Here we look for the pressure at which the mean nearest-neighbour distance of ZnCdTe2 (P3m1) equals 2.669 Å, within 0.004 Å, based on bond-order calculations in LAMMPS. Runs are available only at the following settings: 0, 1.5, 3 and 6 GPa.

Starting at 6 GPa, the calculation gives 2.581 Å. At this point the value is too low. We know that pressure usually brings the atoms closer together. Following that, the next choice is 3 GPa, and the result is 2.617 Å. A linear estimate from the last two runs points to about -1.3 GPa. The run is made at 0 GPa, the nearest available setting, and yields 2.667 Å. This is close enough to 2.669 Å, so no further runs are needed.